## Which pressure gives Mo (bcc) the Fermi velocity I want

To find the pressure at which the Fermi velocity of Mo (bcc) comes to 8.061 ×10⁵ m/s, give or take 0.008 ×10⁵ m/s, I did a series of rev-vdW-DF2 runs in CP2K. Runs are possible at 0, 1.5, 3 and 4.5 GPa and at no other settings.

At 0 GPa the result is 7.993 ×10⁵ m/s. The next run uses 1.5 GPa and gives 8.035 ×10⁵ m/s. I chose it because the first run, made at the extreme setting, gave a result that was too low, so only settings on one side were left. From a linear estimate over the last two runs, the target should be near 2.4 GPa. The nearest setting I can use is 3 GPa: 8.076 ×10⁵ m/s. No available setting hits the target. The results for 1.5 GPa and 3 GPa bracket 8.061 ×10⁵ m/s, yet both miss the tolerance. I note 3 GPa as the closest, at 8.076 ×10⁵ m/s, and a linear interpolation puts the target at roughly 2.5 GPa.